### Identifying a crystal among crystals that contain cobalt with a required density

Which of 11 crystals that contain cobalt has a density of 5.70 g/cm³, within 0.20 g/cm³? The density is calculated for one candidate at a time with PBEsol in VASP.

Known values of mean atomic mass for the candidates are listed in the following table.

```
candidate	structure	mean atomic mass (u)
CoNi2Pd	P2/m	70.7
Co3Pt2Si10	I4/mmm	56.5
FeCoS2	R-3m	44.7
MnCo2Ni4PtB8	Cm	43.1
ErMnCoSi2	I-4m2	67.5
Al3CoNi2	P2/m	42.9
CoGe	Pnma	65.8
CoHO2	Cmcm	23.0
SmCo2Ge2	I4/mmm	82.7
MnAl5Co2AuPt	Pm	70.0
Fe9CoPt2	C2/m	79.3
```

For crystals that contain cobalt, previous results indicate that the density is mostly higher where the mean atomic mass is higher. The choice of candidates is guided accordingly.

ErMnCoSi2 is calculated first. Its density is 7.67 g/cm³. The value lies above the target. Moving to a lower mean atomic mass, the next choice is FeCoS2 (mean atomic mass: 44.7 u), with the result 5.74 g/cm³. This candidate satisfies the target within the tolerance, which completes the search after two runs.